The target here is a lattice parameter a of 9.2104 Å for Zr3Si3P8 (P-6), accepted within 0.0200 Å. Runs at different values of the pressure are calculated with PBEsol in the unnamed plane-wave code until one meets it. No run can be made at settings other than 0, 5, 10 and 15 GPa.

The starting point is 15 GPa, and the result there is 8.8825 Å.

Because pressure usually shortens the lattice parameters, and the value so far is too low, the workflow moves to 5 GPa. This run gives 9.1064 Å.

The last two results define a straight line that reaches the target at about 0.4 GPa. Since the closest setting available is 0 GPa, the next run uses it and gives 9.2238 Å.

That is close enough to the target of 9.2104 Å, and the search stops after three runs.

Here is the complete set of runs from this workflow, arranged by the order of execution.

| pressure (GPa) | a (Å) |
|---|---|
| 15 | 8.8825 |
| 5 | 9.1064 |
| 0 | 9.2238 |